Goal: among 12 crystals that contain mercury, find one whose volume per atom is 23.188 Å³ within 0.500 Å³. Calculations use RPBE in SIESTA, one crystal at a time.

We already have the mean atomic mass for each crystal, listed below.

\begin{tabular}{lr}
\hline
candidate & mean atomic mass (u) \\
\hline
Zn2CdHgSe4 (P3m1) & 95 \\
Cu2HgSnS4 (I-4) & 72 \\
Cd3HgSe2S2 (P3m1) & 95 \\
Hg4Te3Se (P-43m) & 158 \\
HgSe (zinc blende) & 140 \\
CdHgSeS (P3m1) & 106 \\
Cs2CdHgCl6 (Fm-3m) & 79 \\
HgTe (wurtzite) & 164 \\
Mg2HgS3 (P6\_3mc) & 58 \\
Cd6HgTe7 (R3m) & 126 \\
CdHgTeSe (R3m) & 130 \\
Hg4TeS3 (P-4m2) & 128 \\
\hline
\end{tabular}

For crystals that contain mercury, those with a higher mean atomic mass mostly have a larger volume per atom. We use this to choose the next candidate. We calculate Hg4Te3Se first and get 35.303 Å³. Too high. Next is Cu2HgSnS4, whose mean atomic mass is lower, at 72 u. The result is 23.297 Å³. The result meets the target of 23.188 Å³, so this is our crystal.